## Share of Mg replaced by Pb as a control on the lattice parameter a of Mg2Au3 (P-3m1)

Using PBEsol in VASP, the share of Mg replaced by Pb is varied until the lattice parameter a of Mg2Au3 (P-3m1) lies within 0.002 Å of 4.524 Å. The available settings were limited to 0, 8.33, 16.67 and 25 %.

With the setting at 0 %, the first result is 4.491 Å. With the first setting already at the limit of the range and its result too low, every remaining candidate lies on one side. Next in line is 16.67 %, with a result of 4.525 Å. Here the target of 4.524 Å is met within the tolerance, after two runs in total. Exactly 4.524 Å would, by interpolation between the runs, correspond to about 16.18 %.